The aim here is to find the strain along [010] under uniaxial stress at which the transverse strain of Sb2SeSI2 (Pmn2_1) reaches -0.219 %, to within 0.050 %. This was done with calculations using PBE+D3(BJ) in VASP. For this part of the report, the only settings that could be modelled were -2.4, -1.2, +1.2 and +2.4 %.

The first run, at +2.4 %, gives -0.411 %. It is known that a crystal that is stretched in one direction usually shrinks across it. As the result up to this point was too low, this pointed towards +1.2 %, which gave -0.227 %. As this falls within the tolerance, no further runs were needed.